**A crystal with a given minimum direct gap among crystals of three elements**

Among 14 crystals of three elements, we look for one with a minimum direct gap of 0.75 eV, to within 0.10 eV. Candidates are calculated one after another with PBE in SIESTA. For all candidates, the mean atomic mass is known in advance:

```
candidate          mean atomic mass (u)
Mg2SnO4 (Pbam)                    33.05
Ba2In2O5 (Ima2)                   64.92
AlAuO2 (P6_3/mmc)                 63.99
CsLiS (P6_3/mmc)                  57.30
MgSiSb2 (Pna2_1)                  73.98
YAl3N4 (Cm)                       28.23
GaBO3 (R-3c)                      25.71
Hf4Se3S5 (Cm)                     92.60
ScCuTe2 (P3m1)                    90.93
TaAlO4 (P-4m2)                    45.32
HfSiO4 (P2_1/c)                   45.10
Li8PbO6 (R-3)                     23.91
K3S2O (P3)                        32.90
Al5BN6 (P3m1)                     19.15
```

For crystals of three elements, earlier results link mean atomic mass and minimum direct gap: where the mean atomic mass is higher, the minimum direct gap is mostly smaller. This trend guides the choice.

The calculation for GaBO3, the first candidate, gives 3.65 eV. The result is too high. With a higher mean atomic mass of 90.93 u, ScCuTe2 is next and gives 0.75 eV. That meets the tolerance. The search ends here after two runs.